The question to be answered is at which biaxial strain in the (100) plane the band gap of GaCuSeS (Cc) reaches 0.38 eV, within 0.02 eV. It is answered by calculations with PBE in VASP 6.6.1. It is assumed that runs are possible at -2.4, -1.2, 0, +1.2 and +2.4 % and at no other settings.

First, the calculation is carried out at 0 %. The result is 0.35 eV. A value below the target is obtained, and a second point is needed to see the trend. At +2.4 %, the result is 0.24 eV. From a linear estimate based on the last two results, the target should be reached near −0.7 %. The run is therefore made at −1.2 %, the closest setting available, and 0.43 eV is obtained. The search is ended without success. Although 0.38 eV is bracketed by the results for −1.2 % and 0 %, both lie outside the tolerance. The best available setting is 0 %, with 0.35 eV, while interpolation suggests that the target would be reached at about −0.5 %.